I searched for the biaxial strain in the (0001) plane at which the calculated mean nearest-neighbour distance of MgZnO2 (P3m1) equals 1.992 Å within 0.001 Å. All runs used PBE in VASP. Only a fixed set of settings could be run, namely -0.8, 0, +0.8 and +1.6 %.

The starting point was 0 %, where the value came out as 1.996 Å. It is known that stretching a crystal usually moves its atoms apart. Because the current value was too high, this pointed to -0.8 % as the next setting, and the run there gave 1.989 Å. The search ended without a match. The target of 1.992 Å falls between the results for the neighbouring settings -0.8 % and 0 %, but both lie outside the tolerance. I report -0.8 % as the closest, at 1.989 Å, and linear interpolation places the target near -0.46 %.